The task is to find which of 12 zinc vacancies has a defect formation energy of 3.138 eV, within 0.100 eV. The defect formation energy is calculated for one candidate at a time with PBEsol in VASP. The table below lists the outward shift of the neighbours of the candidates, taken from previous calculations.

| candidate | crystal structure | defect | mean outward shift of neighbours (Å) |
|---|---|---|---|
| HfZn2GeO6 | R3 | Zn vacancy (site 2 of 2), cell of 39 atoms | 0.16 |
| ZnO | I4/mmm | Zn vacancy, −0.8% biaxial strain in the (001) plane, cell of 31 atoms | 0.14 |
| Zn2Sn3O8 | P6_3mc | Zn vacancy (4-fold site), cell of 25 atoms | 0.10 |
| ZnGeAsP | R3m | Zn vacancy, cell of 27 atoms | -0.23 |
| MgZnSe2 | P3m1 | Zn vacancy (site 1 of 3), cell of 35 atoms | -0.09 |
| Zn4CdSe4S | R3m | Zn vacancy (site 2 of 4), cell of 29 atoms | -0.14 |
| Zn3Cd3SeS5 | P3m1 | Zn vacancy (next to 3 S and 1 Se), cell of 35 atoms | 0.01 |
| Mg3Zn2O5 | C2/m | Zn vacancy, cell of 29 atoms | 0.13 |
| Zn5SeS4 | R3m | Zn vacancy (site 5 of 5), cell of 29 atoms | -0.05 |
| Zn4SeS3 | P3m1 | Zn vacancy (site 4 of 4), cell of 31 atoms | -0.15 |
| Zn6TeSe3S2 | P3m1 | Zn vacancy (site 5 of 6), cell of 35 atoms | -0.24 |
| LiNbZnO4 | P4_122 | Zn vacancy, cell of 27 atoms | 0.10 |

The choice is guided by a trend seen in earlier results for zinc vacancies: where the outward shift of the neighbours is larger, the defect formation energy is mostly higher as well. First, the Zn vacancy in HfZn2GeO6 was calculated, giving 5.130 eV. The result exceeds the target. The next candidate is therefore the Zn vacancy in Zn5SeS4, whose outward shift of the neighbours is smaller at -0.05 Å. Its result was 3.916 eV. Drawing a straight line through the previous two results pointed to an outward shift of the neighbours of about -0.18 Å. Among those left, the Zn vacancy in Zn4SeS3 (-0.15 Å) was closest. Its result was 3.169 eV. This identifies the crystal in question, and no further candidates were examined.